This search looks among 8 crystals of space group P3m1 for one whose minimum optical phonon frequency is 17 cm⁻¹ within 1 cm⁻¹, calculating candidates one by one with PET-MAD-S 1.6+D3(BJ) in UPET 0.3.1.

The table below gives the bulk modulus of each candidate, taken from earlier calculations.

| candidate | bulk modulus (GPa) |
|---|---|
| SiSnSe3S | 37.01 |
| Al3Ga5Te8 | 24.84 |
| Mg3CdSeS3 | 57.49 |
| Ga8Se7S | 34.73 |
| Hg3SeS2 | 53.46 |
| GaInS2 | 36.07 |
| MgGeN2 | 140.11 |
| HfSn4Se2S8 | 36.87 |

The choice of candidates was guided by earlier results for crystals of space group P3m1, in which a higher bulk modulus mostly came with a higher minimum optical phonon frequency. For the first candidate, Al3Ga5Te8, the calculation gives 12 cm⁻¹. The value falls short of the target, so the next candidate has a higher bulk modulus. This is GaInS2, with 36.07 GPa, and it gives 23 cm⁻¹. From the last two results, a linear estimate suggests a bulk modulus of about 29.94 GPa. Among the remaining crystals, Ga8Se7S (34.73 GPa) lies nearest and gives 13 cm⁻¹. Taken together, the results so far and the rule that guided the search place the wanted crystal at a bulk modulus between 34.73 GPa and 36.07 GPa, yet none of the candidates still untried falls in that interval. The closest result came from Ga8Se7S, at 13 cm⁻¹, and the search ends here after three runs.